Search over share of Ti replaced by W for a chosen lattice parameter a of TiZnIr2 (Heusler)

The target is a lattice parameter a of 6.0896 Å for TiZnIr2 (Heusler), with a tolerance of 0.0010 Å. The setting varied is the share of Ti replaced by W. Each run uses r2SCAN in the unnamed code. Calculations are available only at 0, 7.69, 12.5 and 25 %.

The search starts at 25 %. The result is 6.1075 Å. The first run used an extreme setting. Its value was too high. Only settings on one side remain. The next run uses 7.69 %. It gives 6.0900 Å. The target of 6.0896 Å is reached within the tolerance. The search ends after two runs.